The aim is to find the biaxial strain in the (0001) plane at which the maximum zone-centre phonon frequency without LO shift of HfSe2 (CdI2 type) reaches 203.48 cm⁻¹, within 0.80 cm⁻¹. This is determined by calculations with PBE+D3(BJ) in VASP 6.6.1. The set of admissible settings is restricted to 0, +1, +2 and +3 %.

At 0 %, the starting point, the calculation returns 219.05 cm⁻¹. With the first run placed at the limit of the range and its value above the target, the choice of direction is fixed. The workflow proceeds to +1 %, for which the result is 213.97 cm⁻¹. From the last two points, a linear estimate puts the target at roughly +3.1 %. Using +3 %, the nearest available setting, the calculation gives 203.46 cm⁻¹. This value agrees with the target of 203.48 cm⁻¹ within the tolerance, so no further run is required.

The following table records every run described above, in the order of execution.

```
strain (%)  max. phonon at Γ, no LO shift (cm⁻¹)
0                                         219.05
1                                         213.97
3                                         203.46
```